GaInSb2 (R3m): solving for the pressure at a wanted density

The aim is the pressure at which GaInSb2 (R3m) has a density of 5.95 g/cm³ (tolerance 0.02 g/cm³). Runs were done with r2SCAN in the unnamed plane-wave code. The setting can only take the values 0, 1, 2 and 4 GPa.

The initial calculation at 0 GPa gives 5.55 g/cm³. The last value is too low, and pressure raises the density. The next setting is therefore 2 GPa, with a result of 5.77 g/cm³. A straight line through the last two runs hits the target at about 3.6 GPa. The nearest available setting is 4 GPa, which gives 5.96 g/cm³. The target was 5.95 g/cm³, and this result is within the tolerance, which ends the search.